### Search for the strain along [001] under uniaxial stress that yields a specified volume per atom in Pb7SeS6 (C2/m)

For Pb7SeS6 (C2/m), the strain along [001] under uniaxial stress is sought at which a volume per atom of 26.96 Å³ is obtained, with a tolerance of 0.01 Å³. All runs were carried out with r2SCAN in the unnamed plane-wave code. Only the settings -1, 0, +1 and +2 % could be sampled in the runs.

The search is started at 0 %, which yields 27.05 Å³.

It is known that stretching a crystal usually gives it more volume. With the value so far too high, -1 % was therefore calculated next, giving 26.96 Å³. Since the deviation from 26.96 Å³ is within the tolerance, this setting was accepted and the search was terminated after two runs.